Using TPSS in Quantum ESPRESSO 7.5, we will search for the biaxial strain in the (001) plane at which the minimum direct gap of BaCaF4 (P4/mmm) comes to 7.04 eV, allowing a deviation of 0.01 eV. For the geometry, the structures were taken as relaxed earlier with r2SCAN. Keep in mind that runs can only be done at the following settings: 0, +1, +2 and +3 %.

Starting at 0 %, the result is 7.13 eV. With the first run at the end of the range and its value too high, the settings on one side are all that is left. The run with +2 % gives 7.04 eV. We are now within the tolerance, which ends the search after two runs.